For C (diamond), the share of C replaced by Ge is varied until the mean nearest-neighbour distance equals 2.45 Å within 0.05 Å. All runs use r2SCAN in VASP. Calculations are possible at 0, 25, 62.5, 87.5 and 100 % and at no other setting.

The search begins at 0 %, which gives 1.54 Å. An extreme setting was used first and produced a result below the target. Only one side of the range is left to search. 25 % gave 1.72 Å. The step went the right way and fell short, so 87.5 % is tried next. It gives 2.23 Å. The last change moved toward the target without reaching it. At 100 %, further along, 2.46 Å is obtained. With this, the target of 2.45 Å is matched within the tolerance. The search ends here. Interpolation between runs puts exactly 2.45 Å at about 99.5 %.